Candidates from a set of 10 crystals that contain arsenic are calculated in turn, with RPBE in VASP, until one has a minimum direct gap within 0.1 eV of 2.3 eV. The structures used here are those obtained by relaxation with PBEsol. The table gives the known mean atomic mass for every candidate.

| candidate | structure | mean atomic mass (u) |
|---|---|---|
| Al3As2P | Cmc2_1 | 43.63 |
| GaBAs2 | R3m | 57.59 |
| AlBSbAs | R3m | 58.62 |
| BaCa2As2 | Cmc2_1 | 73.47 |
| Al4Ga4As5P3 | Pm | 53.40 |
| BaSrAs4O12 | P2/m | 39.81 |
| GaAs | zinc blende | 72.32 |
| SrInAs | P3m1 | 92.45 |
| AlAs | zinc blende | 50.95 |
| Al2AsP | R3m | 39.96 |

Earlier results for crystals that contain arsenic show that those with a higher mean atomic mass mostly have a smaller minimum direct gap. This guides the choice.

1. Starting with Al3As2P, the result is 2.1 eV.
2. Since the value is too low, the search moves to a lower mean atomic mass. Al2AsP, with 39.96 u, gives 2.3 eV.

The search is complete. This crystal is the one that was looked for.